The aim is to find the biaxial strain in the (001) plane that brings the strain normal to the plane of Y3Si6N11 (P4bm) to -0.18 %, within 0.03 %. Each run is a PBEsol calculation in Quantum ESPRESSO. For reference, the available settings are -1, -0.5, +0.5 and +1 %, and no others.

The first run, at -0.5 %, gives 0.18 %. The value so far is too high. Since a crystal that is stretched in a plane usually gets thinner across it, the next run moves to +1 %, which gives -0.36 %.

The last two points define a straight line that meets the target at about +0.50 %. At +0.5 %, the closest available setting, the value is -0.18 %. With this, the target of -0.18 % is reached within the tolerance, and no further runs are needed.